Screening crystals of space group Cm that contain arsenic by band gap

Which of 8 crystals of space group Cm that contain arsenic has a band gap of 0.440 eV, within 0.050 eV? The band gap is calculated with PBEsol in the unnamed code for one candidate at a time. The search can draw on the mean atomic mass of each candidate, already known and given in the table below.

| candidate | mean atomic mass (u) |
|---|---|
| Ga3InSb2AsP | 84.18 |
| AlGa3Sb2As2 | 78.69 |
| In6As5P | 91.21 |
| Ga6As5P | 68.66 |
| In7Sb4As3 | 108.25 |
| Al3Ga5As4P4 | 53.32 |
| Al6As5P | 47.29 |
| Al5In2Sb6As | 83.57 |

The choice of candidates rests on earlier results for crystals of space group Cm that contain arsenic: in these, a higher mean atomic mass usually comes with a smaller band gap.

The first candidate is Al3Ga5As4P4, whose band gap comes out as 1.248 eV. Since the value is too high, Al5In2Sb6As is chosen next for its higher mean atomic mass of 83.57 u. It yields 0.576 eV. By a linear estimate, a mean atomic mass of about 89.69 u should meet the target. Among the remaining crystals, In6As5P lies nearest with 91.21 u. Its result is 0.000 eV. A straight line through the last two results puts the target at a mean atomic mass of about 85.37 u. Among the crystals left, Ga3InSb2AsP comes nearest, with 84.18 u, and it gives 0.000 eV. Taken together, the results and the rule that guided the search place the wanted crystal at a mean atomic mass between 83.57 u and 84.18 u. None of the candidates not yet computed falls in this interval, so the search ends without a match. The closest result is that of Al5In2Sb6As, at 0.576 eV.